We want the biaxial strain in the (010) plane that brings the volume per atom of In3Cu2Au2Sn (Pmm2) to 19.591 Å³, allowing 0.020 Å³ either way. Calculations with r2SCAN in VASP 6.6.1 settle this. The workflow supports runs at -2, -1, 0, +1 and +2 % and at no other settings.

To begin with, we calculate at 0 % and get 19.637 Å³.

With the value too high at this point, the physics helps: stretching a crystal usually gives it more volume. Following that, the next setting is -2 %, which gave 19.408 Å³.

Since the target falls between the runs at -2 % and 0 %, the next run is at -1 %, in between. That gives 19.540 Å³.

Neither -1 % nor 0 % gets within the tolerance of the target, although 19.591 Å³ sits between their results and the two settings are neighbours. The closer result belongs to 0 %, at 19.637 Å³. Drawing a straight line between the two results, the target would be reached at about -0.5 %.

All of the runs mentioned above are gathered in the following table, in the order they were made.

| strain (%) | volume per atom (Å³) |
|---|---|
| 0 | 19.637 |
| -2 | 19.408 |
| -1 | 19.540 |